We sought the biaxial strain in the (0001) plane at which the volume per atom of Al5Cu5Ru2 (R3) reaches 13.78 Å³, within 0.03 Å³, using PBE calculations in VASP 6.6.1. Runs are available at -2, -1, 0, +1 and +2 % and at no other settings.

At 0 %, the calculated value is 13.60 Å³.

The value obtained so far is too low. Since stretching a crystal usually gives it more volume, the next run was made at +1 %, which gives 13.77 Å³. This meets the target within the tolerance, and the search is therefore complete.